### Setting the density of Zn2CdHgS4 (P3m1): a search over biaxial strain in the (0001) plane

Calculations with PBEsol+D3(BJ) in SIESTA determine the biaxial strain in the (0001) plane at which Zn2CdHgS4 (P3m1) has a density of 5.38 g/cm³, to within 0.01 g/cm³. Runs are available only at 0, +1, +2 and +3 %.

Starting at +3 %, the calculation gives 5.25 g/cm³.

The value is too low. Since stretching a crystal usually lowers its density, the next setting is +1 %, which gives 5.37 g/cm³. The result lies within tolerance. Total: two runs.